Tuning the band gap of CsPbBr3 (cubic perovskite) by share of Br replaced by I

The aim is to find the share of Br replaced by I at which CsPbBr3 (cubic perovskite) has a band gap of 1.78 eV to within 0.02 eV. Each run is a PBE calculation in VASP. The accessible settings are limited to 0, 33.3, 66.7 and 100 %.

At 66.7 %, the first calculation yields 1.52 eV. The value is below the target. To see the direction of change, the next run is at 0 %, which gives 1.79 eV. The tolerance is met, and the search concludes.